The search covers 8 crystals that contain tellurium, with a Grüneisen parameter of 0.4, within 0.1, as the aim. One candidate at a time is calculated with PBEsol in Quantum ESPRESSO 7.5. The following table gives, for each candidate, the shear modulus obtained in earlier calculations.

| candidate | structure | shear modulus (GPa) |
|---|---|---|
| Rb2Te | antifluorite | 6 |
| ZnCdTe2 | P3m1 | 17 |
| MgCdTe2 | P3m1 | 12 |
| GeTe | R3m | 33 |
| ZnCd3Te4 | P-43m | 16 |
| RhTe | NiAs type | 40 |
| MgZnTe2 | P-4m2 | 16 |
| BaSrTe2 | P4/mmm | 19 |

Since earlier results for crystals that contain tellurium mostly pair a higher shear modulus with a larger Grüneisen parameter, the search is steered accordingly.

Starting with BaSrTe2, the result is 1.5.

Since the result is too high, MgCdTe2 is taken next, with its lower shear modulus of 12 GPa. It gives 0.4.

With this value inside the tolerance, the search is complete after two runs.